## Films that contain gallium screened for a target surface energy

Calculations with LDA in CP2K are used to search 13 films that contain gallium. The target is a surface energy of 2.2 J/m², with a tolerance of 0.1 J/m². One candidate is calculated at a time.

For each candidate, the mean nearest-neighbour distance has already been calculated. We collect these values here.

| candidate | crystal structure | film | mean nearest-neighbour distance (Å) |
|---|---|---|---|
| GaInSb2(11-20) | P3m1 | 6.7 Å | 2.662 |
| GaAlN2(11-20) | P3m1 | 4.8 Å | 1.825 |
| Ga2AsP(11-20) | R3m | 3.9 Å | 2.307 |
| AlGaSbP(11-20) | R3m | 8.2 Å | 2.406 |
| GaAgSe2(110) | I-42d | 6.3 Å | 2.402 |
| AlGaSbAs(11-20) | R3m | 6.2 Å | 2.478 |
| Al2GaAs2P(010) | Imm2 | 17.8 Å | 2.374 |
| Al2GaAs3(001) | Immm | 22.4 Å | 2.563 |
| Al2GaNi2(11-20) | P3m1 | 6.0 Å | 2.359 |
| GaAlP2(001) | Pmmn | 7.2 Å | 2.419 |
| LaGa3Cu(100) | I4mm | 6.4 Å | 2.572 |
| GaTlAsP(11-20) | R3m | 6.2 Å | 2.410 |
| Ga3AsN2(010) | Cmc2_1 | 8.9 Å | 1.974 |

Earlier results suggest a rule that holds for films that contain gallium. Where the mean nearest-neighbour distance is larger, the surface energy is mostly lower. We follow this rule in choosing candidates.

First, GaTlAsP(11-20) is calculated. Its surface energy is 0.7 J/m².

Too low. We move to a smaller mean nearest-neighbour distance and select GaAlN2(11-20), with 1.825 Å. There the value is 2.4 J/m².

A straight line through the two latest results suggests a mean nearest-neighbour distance of about 1.894 Å. Since Ga3AsN2(010) lies nearest, at 1.974 Å, it is calculated next. The value is 1.2 J/m².

The search ends here without a match. The results so far, together with the rule that guided the search, place the wanted crystal at a mean nearest-neighbour distance between 1.825 Å and 1.974 Å. None of the untried candidates lies in that range. The closest result was that of GaAlN2(11-20), at 2.4 J/m².